For CoPtO2 (R-3m), the aim is a density of 11.821 g/cm³, within 0.300 g/cm³, by adjusting the share of Pt replaced by Cu. Each run is calculated with PET-OMAD-S in UPET. No settings other than 0, 25, 50, 75 and 100 % were accessible to the calculations.

The first run, at 100 %, gives 6.659 g/cm³. The first run, at the extreme end of the available settings, gives a value below the target, so only the settings on one side remain. The next is 50 %, which gives 9.308 g/cm³. A linear estimate from the last two runs puts the target near 3 %. The closest setting available is 0 %, which gives 11.792 g/cm³. This lies within the tolerance, and the search ends after three runs.